This section determines, by MACE-MPA-0 calculations in MACE, the biaxial strain in the (0001) plane that brings the mean nearest-neighbour distance of LuSi2 (P6/mmm) to 2.557 Å with a tolerance of 0.002 Å. Calculations can be run only at the following settings: 0, +0.5, +1 and +1.5 %.

The search begins at +1 %, where the value is 2.563 Å.
The value so far is too high. Since stretching a crystal usually moves its atoms apart, the next setting lies on the side this indicates, and +0.5 % gives 2.553 Å.
Between the adjacent settings +0.5 % and +1 % the result crosses 2.557 Å, but neither result is within tolerance, so no available setting qualifies. The closest is +0.5 % (2.553 Å). Interpolating linearly between them gives an estimate of about +0.70 %.